# Matching a target mean nearest-neighbour distance within a set of crystals that contain yttrium

Suppose we need a crystal with a mean nearest-neighbour distance of 2.680 Å, within 0.040 Å, and we have 15 crystals that contain yttrium to choose from. The mean nearest-neighbour distance is calculated with PET-MAD-S 1.6 in UPET 0.3.1, one candidate at a time. Before calculating anything, we collect the known mean atomic mass of every candidate in a table.

| candidate | structure | mean atomic mass (u) |
|---|---|---|
| YAl2N3 | Cmc2_1 | 31 |
| YRe2 | P6_3/mmc | 154 |
| La3YO6 | P3m1 | 60 |
| LaYNi2S6 | P4/mmm | 54 |
| YPt | Pnma | 142 |
| Y5GaN6 | Amm2 | 50 |
| NaY2Zn8In | Pmm2 | 70 |
| Y3Sc6GaN10 | Amm2 | 37 |
| YInAg2H8 | I-4 | 36 |
| Y3GaCdS7 | P6_3 | 56 |
| Y2PCl3 | P4/mmm | 53 |
| Y2ScIn3N6 | Pm | 54 |
| Rb2YTe2F | Cmmm | 89 |
| YSc4Al2InN8 | Cm | 34 |
| Y4AsPSe3 | P-6m2 | 78 |

A helpful pattern comes from earlier results for crystals that contain yttrium: when the mean atomic mass is higher, the mean nearest-neighbour distance is mostly larger too. We use this to decide where to look.

To get started, we calculate Y3GaCdS7 and obtain 2.512 Å. This is too low, so we next try a crystal with a higher mean atomic mass: NaY2Zn8In, whose mean atomic mass is 70 u. It gives 2.692 Å. With this result we have found the crystal we were after, and no further calculations are needed. In total, the search for 2.680 Å took two runs.